### Searching crystals that contain magnesium for a given band gap

The target is a band gap of 8.565 eV, with a tolerance of 0.200 eV, among 14 crystals that contain magnesium. Each candidate is calculated separately with HSE06 in the unnamed code. The crystal structures were relaxed with r2SCAN beforehand, and these calculations use those geometries.

For each candidate the mean atomic mass is already available, as listed here.

| candidate | mean atomic mass (u) |
|---|---|
| MgAgSn (half-Heusler) | 83.6 |
| MgGa3Ni4 (R-3m) | 58.5 |
| MgZnO2 (C2/m) | 30.4 |
| SrMg2O3 (Immm) | 30.7 |
| LaMg3 (Fm-3m) | 53.0 |
| MgAg3 (P6_3/mmc) | 87.0 |
| MgSiAsP (I2_12_12_1) | 39.6 |
| MgSn2Pb3Te6 (C2/m) | 137.4 |
| SrMgO2 (Pnma) | 36.0 |
| MgTi4InC2 (P-6m2) | 44.3 |
| MgF2 (fluorite) | 20.8 |
| Mg2Ge (antifluorite) | 40.4 |
| MgCu2SnSe4 (I-42m) | 73.2 |
| MgGe2TeO6 (Fm-3m) | 39.3 |

Among crystals that contain magnesium, a higher mean atomic mass has mostly gone with a smaller band gap in earlier results, so the next candidate is chosen accordingly.

Starting with MgSn2Pb3Te6, the calculated band gap is 0.906 eV. To bring the value up, the next candidate has a lower mean atomic mass: LaMg3 (53.0 u). The result is 0.000 eV. The value for LaMg3 went away from the target despite its mean atomic mass, so that property alone does not settle it. The search goes on from here. Since the value falls short, a candidate with a lower mean atomic mass comes next. That is MgZnO2 (30.4 u), which gives 4.069 eV. Since the value falls short, a candidate with a lower mean atomic mass comes next. That is MgF2 (20.8 u), which gives 8.704 eV. This is close enough to 8.565 eV, and the search ends here after four runs.